Using VASP with PBE, I looked for the biaxial strain in the (001) plane at which the volume per atom of Sn (diamond) came to 37.4 Å³, allowing a deviation of 0.1 Å³. Only the settings -3, -1.5, 0, +1.5 and +3 % were available for runs, so I could not check anything in between.

My first run was at 0 %. It gave 36.9 Å³. Since stretching a crystal usually gives it more volume and the current value was too low, the next run went to +3 %. That run gave 37.9 Å³. A linear estimate from the previous two points gave about +1.5 %. I ran the nearest available setting, +1.5 %, which gave 37.4 Å³. That matched the target of 37.4 Å³ within the tolerance, so I stopped.